Which of 8 crystals of space group Pm has a mean nearest-neighbour distance of 1.8113 Å, within 0.0300 Å? We compute the mean nearest-neighbour distance one candidate at a time with PBE in VASP 6.6.1.

The mean atomic mass is already known for all candidates:

```
candidate,mean atomic mass (u)
Si5Sn2Pb,73.13
Cd2Hg2TeSeS2,112.09
WSiGe,94.85
K4Si7Sn5P12,47.08
Sc2NbVSi4,43.26
Pd2PtRuSi4,77.67
AlB5Sb3N3,40.69
Al3GaIn4N8,45.13
```

Earlier results show that, for crystals of space group Pm, the mean nearest-neighbour distance is mostly larger when the mean atomic mass is higher. This guides which candidate comes next.

We start with Al3GaIn4N8, which gives 1.9872 Å. Since the value is too high, we pick AlB5Sb3N3 with its lower mean atomic mass (40.69 u) and obtain 1.7946 Å. This lies close enough to the target of 1.8113 Å, which makes this crystal the answer.